Finding the right thickness of a film with (001) faces for a target density of states near the Fermi level in Y (fcc)

Using PBEsol in FLEUR MaX-R8.1, I looked for the thickness of a film with (001) faces at which the density of states near the Fermi level of Y (fcc) equals 2.70 states/eV per atom to within 0.04 states/eV per atom. The settings available to me were limited to 5, 7.5, 9.9 and 12.4 Å.

At 12.4 Å, the result is 1.91 states/eV per atom.
Because I had started at an extreme setting and fallen short, there was only one direction left to go. I moved to 7.5 Å and obtained 2.38 states/eV per atom.
Right direction, not far enough. The next run, at 5 Å, gives 2.72 states/eV per atom.
This falls within the tolerance, and I stopped there.